The question is which of 13 point defects in crystals that contain hafnium has a defect formation energy of 2.42 eV, within 0.30 eV. I calculated the defect formation energy one candidate at a time with r2SCAN in the unnamed plane-wave code.

For each candidate, the maximum shift of a host atom is known from earlier calculations and is shown below.

```
candidate    crystal structure                                             defect  max. shift of a host atom (Å)
ZrHfBe10                P6/mmm  Hf-on-Be antisite (site 2 of 3), cell of 36 atoms                          0.196
ZrHf3C4                   Pmmm          C vacancy (site 1 of 3), cell of 31 atoms                          0.088
Sr2HfSnO6                 C2/m                       Sr vacancy, cell of 29 atoms                          0.260
HfRe2                 P6_3/mmc  Hf-on-Re antisite (site 2 of 2), cell of 36 atoms                          0.067
Zr3HfCN3                  Pmmm                       Hf vacancy, cell of 31 atoms                          0.145
Hf2Ta3NbC6                  Pm  Hf-on-Ta antisite (site 3 of 3), cell of 24 atoms                          0.034
HfP                   P6_3/mmc                 P-on-Hf antisite, cell of 32 atoms                          0.098
Zr4Hf                    P-6m2                Zr-on-Hf antisite, cell of 40 atoms                          0.013
ZrHf2Ni4Sb4              I-42m                       Ni vacancy, cell of 32 atoms                          0.149
Hf2Pd             antifluorite                   O interstitial, cell of 25 atoms                          0.141
Zr3Hf2N5                  C2/m         Zr vacancy (site 1 of 2), cell of 29 atoms                          0.118
Hf2Ti2NbN5                 R3m         Ti vacancy (site 2 of 2), cell of 39 atoms                          0.155
HfWCN                     P3m1                        C vacancy, cell of 35 atoms                          0.039
```

In earlier results for point defects in crystals that contain hafnium, the ones with a larger maximum shift of a host atom mostly had a higher defect formation energy, which is what I used here.

The first run, on the Zr vacancy in Zr3Hf2N5, gives 2.02 eV.

To bring the value up, the O interstitial in Hf2Pd is chosen for its larger maximum shift of a host atom (0.141 Å). Result: -3.34 eV.

That result for the O interstitial in Hf2Pd goes against the trend, so the maximum shift of a host atom alone doesn't decide it. I continued from this point. To bring the value up, the Sr vacancy in Sr2HfSnO6 is chosen for its larger maximum shift of a host atom (0.260 Å). Result: 9.91 eV.

Linearly, the last two results point to a maximum shift of a host atom of about 0.193 Å. The nearest remaining crystal is the Hf-on-Be antisite in ZrHfBe10 with 0.196 Å. It comes out at 4.30 eV.

A straight line through the last two results puts the target at a maximum shift of a host atom of about 0.175 Å. Of the candidates left, the Ti vacancy in Hf2Ti2NbN5 comes nearest with 0.155 Å, and it gives 2.49 eV.

So this crystal is the answer, after five runs.